### Adjusting strain along [110] under uniaxial stress to reach a chosen volume per atom in TbAs (rock salt)

This search looks for the strain along [110] under uniaxial stress at which TbAs (rock salt) reaches a volume per atom of 23.96 Å³, within 0.01 Å³. I ran the calculations with PBEsol in VASP 6.6.1. Calculations can be carried out at -0.5, 0, +0.5 and +1 % and at no other setting.

I began with a run at 0 %, which gave 23.88 Å³.

So far the result is too low. It is known that stretching a crystal usually gives it more volume. On that basis I continued with +0.5 %, which gave 23.94 Å³.

The value moved the right way, but not enough. The next run, at +1 %, gave 24.00 Å³.

I found no setting that gives 23.96 Å³ within the tolerance. The settings +0.5 % and +1 % are adjacent, and their results lie on either side of the target without reaching it. Of the two, +0.5 % comes closest with 23.94 Å³. Interpolating linearly, the target would be reached at about +0.67 %.